We want to find the strain along [0001] under uniaxial stress at which HfSiC2 (R3m) has a transverse strain of -0.46 %, within 0.05 %. The runs are done with PBEsol in Quantum ESPRESSO 7.5. Keep in mind that calculations are available only at -2, -1, +1 and +2 %, so the answer has to be one of these settings.

The first run, at -1 %, gives 0.26 %. So far the result is too high. Recall that a crystal that is stretched in one direction usually shrinks across it. Following that, we try +2 % next and obtain -0.48 %. That is close enough to the target of -0.46 %, and the search ends after two runs. Interpolated between the runs we made, the setting for exactly -0.46 % is about +1.92 %.